Goal: find the uniaxial strain along z at which the energy above the undeformed crystal of Al2CdS4 (I-4) reaches 1.0 meV/atom, within 0.2 meV/atom. Calculations with PBEsol in the unnamed code. Runs are possible only at +0.75, +1.5, +2.25 and +3 %.

Starting at +3 %: 3.5 meV/atom.

As the energy rises as the crystal is deformed further, a value that is too high calls for a step toward +1.5 %. That run gives 0.9 meV/atom.

This is within tolerance of the target, so the search ends.